In this example, the question is which of 10 crystals of space group C2 has a band gap of 5.335 eV, within 0.200 eV. We calculate the band gap for one candidate at a time, using r2SCAN in VASP 6.6.1. As a preparation step, all crystal structures were relaxed with PBEsol.

To guide the choice, the table below gives the known mean atomic mass for every candidate.

<table>
<tr><th>candidate</th><th>mean atomic mass (u)</th></tr>
<tr><td>Y2NbSbO8</td><td>43</td></tr>
<tr><td>ZrRuSi2Ge2</td><td>66</td></tr>
<tr><td>LiAl4Ag3O8</td><td>35</td></tr>
<tr><td>TaInAs</td><td>124</td></tr>
<tr><td>TaCrP8</td><td>48</td></tr>
<tr><td>Si4Ge</td><td>37</td></tr>
<tr><td>Ta2Pb3O8</td><td>85</td></tr>
<tr><td>HfSi2O6</td><td>37</td></tr>
<tr><td>TiNbSi3Ge</td><td>50</td></tr>
<tr><td>YAlSi2O7</td><td>26</td></tr>
</table>

Since earlier results for crystals of space group C2 show that a higher mean atomic mass mostly comes with a smaller band gap, the mean atomic mass gives us a hint about where to look.

1. As a first try, Si4Ge gives 0.755 eV.
2. Because the result is too low, we choose YAlSi2O7, whose mean atomic mass of 26 u is lower. Its result is 5.633 eV.
3. A straight line through the last two results puts the target at a mean atomic mass of about 27 u. Among the crystals left, LiAl4Ag3O8 comes nearest (35 u), and it gives 1.727 eV.

After three runs, it is time to take stock. The rule behind the search, together with the results we have, places the wanted mean atomic mass between 26 u and 35 u. No candidate that is still untried lies in that range. Of everything computed, YAlSi2O7 came nearest, at 5.633 eV.